The density of SnO2 (rutile) depends on the biaxial strain in the (001) plane. Which biaxial strain in the (001) plane gives 6.706 g/cm³, within 0.020 g/cm³? PBE calculations in VASP are used to find out. Runs are available only at -2, -1, 0, +1 and +2 %.

The first run is at 0 %. It gives 6.611 g/cm³.

Current value: too low. It is known that stretching a crystal usually lowers its density. That points to -1 %, which gives 6.698 g/cm³.

This meets the target of 6.706 g/cm³. No further runs.